The aim here is to find the pressure at which ZnPt2Sn (F-43m) has a maximum zone-centre phonon frequency without LO shift of 179.6 cm⁻¹, give or take 2.0 cm⁻¹, using calculations with PBEsol in VASP 6.6.1. Only certain settings are open to the calculations here, namely 0, 4, 8, 12 and 16 GPa.

At 4 GPa, the starting point, the result is 170.5 cm⁻¹. The result lies below the target. To learn which way to move, we need a second point, so the next run is at 8 GPa. It comes out at 178.3 cm⁻¹. That lies within the tolerance, and no further runs are needed.